### Finding the share of Cl replaced by Br at which KCl (rock salt) reaches a target band gap

At which share of Cl replaced by Br the band gap of KCl (rock salt) comes to 5.8 eV, within 0.1 eV, is settled here by calculations with r2SCAN in the unnamed plane-wave code. Only the settings 0, 25, 50, 75 and 100 % were available for the runs.

At 25 %, the first run yields 5.6 eV. Since the value is too low and one run alone cannot show the direction, a second run follows at 50 %, giving 5.4 eV. Moving away from the target means the other side must be tried, so a run is made at 0 %, which yields 5.8 eV. With this value inside the tolerance, the search is complete after three runs.